# Crystals of four elements: screening for a target effective electron mass

This report follows a search among 15 crystals of four elements. The target is an effective electron mass of 0.16 mₑ within 0.02 mₑ, and we calculate each candidate with PBE in VASP.

The candidates and their band gaps, known from earlier calculations, appear in the table.

```
candidate           band gap (eV)
Cs2HgPbF6 (P4/mmm)            0.6
AlGa2BN4 (Cm)                 2.7
Mg2Cd4Se5S (P3m1)             1.0
AlIn3B2N6 (P31m)              0.8
Li2SbH2Cl (Pm)                0.4
ScTaSn2O6 (Amm2)              2.3
HfGe2SnO6 (P4/mmm)            1.4
Li4ZnCdCl8 (F-43m)            3.8
Na3Li2Ag3Se4 (Cm)             0.4
Cs2Sn2I3Cl3 (Pmmm)            0.3
K2PH4N (Pm)                   2.1
La2GePbO6 (I4/m)              1.6
Be2Hg2SeS3 (P3m1)             0.5
Al6Cd4SO12 (I-43m)            2.7
Sr2ZrHfO6 (P4mm)              3.4
```

For crystals of four elements, earlier results show that the effective electron mass mostly rises with the band gap, with a larger band gap giving a larger effective electron mass. This steers the search. First we calculate Al6Cd4SO12 and obtain 0.38 mₑ. We are above the target and move to a smaller band gap: K2PH4N, at 2.1 eV, yields 0.44 mₑ. K2PH4N does not follow the rule of thumb: its result moves away from the target. Other factors besides band gap play a part, and we keep searching. We are above the target and move to a smaller band gap: AlIn3B2N6, at 0.8 eV, yields 0.15 mₑ. After three runs, AlIn3B2N6 gives 0.15 mₑ and meets the target.